Which of 13 films that contain gallium has an electron affinity of 3.275 eV, within 0.060 eV? The electron affinity is calculated with HSEsol in VASP, one candidate at a time. Before these calculations, each structure was relaxed with PBEsol.

For each candidate, the band gap from earlier calculations is:

| candidate | crystal structure | film | band gap (eV) |
|---|---|---|---|
| GaIn3N4(010) | Cm | 5.2 Å | 1.418 |
| ScAl2Ga3N6(10-10) | P31m | 14.5 Å | 3.582 |
| GaB2As3(110) | Cmc2_1 | 16.1 Å | 1.367 |
| AlGaInAs3(100) | Imm2 | 8.2 Å | 1.588 |
| Ga3AlN4(010) | Cm | 6.3 Å | 3.309 |
| GaN(110) | – | 8 Å, Ga at the surface | 0.185 |
| AlGaCu2O4(001) | Pnnm | 4.4 Å | 2.255 |
| GaCuSe2(110) | I-42d | 5.9 Å | 1.391 |
| GaAlSb2(11-20) | R3m | 8.7 Å | 1.184 |
| Ga2BiAs(110) | – | 9 Å, As at the surface | 0.435 |
| AlGaPN(11-20) | P3m1 | 7.0 Å | 2.103 |
| GaInBP3(11-20) | P3m1 | 5.6 Å | 0.582 |
| Ga3SbAsP(11-20) | P3m1 | 6.1 Å | 0.726 |

Earlier results for films that contain gallium show that a larger band gap mostly goes with a smaller electron affinity. This guides the choice of candidates. First candidate: GaB2As3(110). Its electron affinity comes out as 3.794 eV. Too high. Next is a crystal with a larger band gap: AlGaCu2O4(001), at 2.255 eV. It gives 3.316 eV. That is close enough to the target, and this crystal is the one looked for.